## Share of S replaced by Se as a control parameter for the mean nearest-neighbour distance of LiAlS2 (R3m)

This protocol describes a search for the share of S replaced by Se at which the mean nearest-neighbour distance of LiAlS2 (R3m) equals 2.249 Å within 0.007 Å. All runs use PBE in GPAW. No settings other than 0, 25, 75 and 100 % can be used for a run.

We start at 75 % and obtain 2.323 Å. Too high. To learn the direction, we make a second run at 0 %, which yields 2.247 Å. With this, the target of 2.249 Å is met within the tolerance, and the search stops.